Runs in VASP 6.6.1 with r2SCAN are used to find the shear strain between [100] and [001] at which the Fermi velocity of HgPd (P4/mmm) comes to 10.327 ×10⁵ m/s, to within 0.005 ×10⁵ m/s. No setting other than 0, +1.5, +3 and +4.5 % can be run.

At +3 %, the first calculation gives 10.292 ×10⁵ m/s. Too low. The direction is not yet known, so a second run is made at +4.5 %. It gives 10.244 ×10⁵ m/s.

On a linear estimate the target lies at about +1.9 %. The nearest setting that can be used is +1.5 %. It gives 10.329 ×10⁵ m/s. The result is within the tolerance. The search is complete after three runs.